Among 14 crystals of three elements, one with a longitudinal speed of sound of 3.540 km/s, within 0.200 km/s, is sought. The longitudinal speed of sound is calculated for one candidate after another with PET-OMat-S in UPET. The table below lists the volume per atom of the candidates as known from earlier calculations.

| candidate | structure | volume per atom (Å³) |
|---|---|---|
| Fe3GePb2 | P-6m2 | 18.104 |
| Cu5AgSn6 | R-3 | 20.278 |
| WSi3C4 | P-43m | 11.319 |
| Co2PtO4 | Imma | 11.493 |
| Zr5TiN6 | C2/m | 11.773 |
| NiCu6Pt | P4/mmm | 12.181 |
| AlCu3Ag | R3m | 13.815 |
| Si6GeSn5 | P31m | 26.821 |
| RuSbAs | Pmn2_1 | 19.459 |
| GdScSi2 | Amm2 | 20.410 |
| Hg2SeS | R-3m | 23.089 |
| SrZnO2 | P4/mmm | 14.280 |
| TiCo6W | P-6m2 | 11.492 |
| Fe14CoPd | Pm-3m | 11.877 |

Earlier results for crystals of three elements indicate that a larger volume per atom mostly comes with a lower longitudinal speed of sound, and the candidates are chosen with this in mind.

NiCu6Pt is calculated first and yields 4.711 km/s.

This is too high, so a crystal with a larger volume per atom is taken next: Fe3GePb2, with 18.104 Å³. It gives 3.423 km/s.

This crystal is therefore the one sought, and the search is ended.